Finding the strain along [001] under uniaxial stress that gives Si8Ge3C5 (Cm) a chosen volume per atom

The question now is at which strain along [001] under uniaxial stress the volume per atom of Si8Ge3C5 (Cm) reaches 13.534 Å³, to within 0.020 Å³. I answer it with r2SCAN calculations in VASP. I can only run the calculation at -2.4, -1.2, 0, +1.2 and +2.4 %, so I will restrict the search to these settings.

At 0 % I obtain 13.709 Å³.

The current result is too high. I use the fact that stretching a crystal usually gives it more volume, so −2.4 % is the natural next step. It gives 13.534 Å³. This is near enough to 13.534 Å³, and the search is finished.